Target: a maximum zone-centre phonon frequency without LO shift of 926.81 cm⁻¹, within 30.00 cm⁻¹, among 13 crystals of space group C2. Each candidate is calculated separately with PBEsol in the unnamed code. Table: mean nearest-neighbour distance of the candidates, from earlier calculations.

```
candidate   mean nearest-neighbour distance (Å)
Li2In2SeS3                               2.4433
In5Sn                                    3.2869
ZnSi2SnO7                                1.7021
AlPSe2S2                                 2.1523
Sn2CO6                                   1.6337
ZrTiSi3Ge                                2.6060
Si2GeSnO8                                1.6664
Al2Cu2Te3S                               2.3874
ZrSi5Ge6                                 2.4181
Al2Ag2SeS3                               2.3396
Si3Ge3N8                                 1.7632
Ga2Cu2Te3S                               2.3883
Cu3PSe2S2                                2.2060
```

Earlier results for crystals of space group C2 show that those with a larger mean nearest-neighbour distance mostly have a lower maximum zone-centre phonon frequency without LO shift. This guides the choice of candidates. Run 1: Al2Ag2SeS3, maximum zone-centre phonon frequency without LO shift 430.89 cm⁻¹. Too low. Moving to a smaller mean nearest-neighbour distance, Sn2CO6 (1.6337 Å) is calculated next and gives 1024.66 cm⁻¹. From the last two results, a linear estimate places the target at a mean nearest-neighbour distance of about 1.7500 Å. The candidate nearest to this is Si3Ge3N8, with a mean nearest-neighbour distance of 1.7632 Å. It gives 910.95 cm⁻¹. This crystal satisfies the tolerance for the target value 926.81 cm⁻¹, which ends the search after three runs.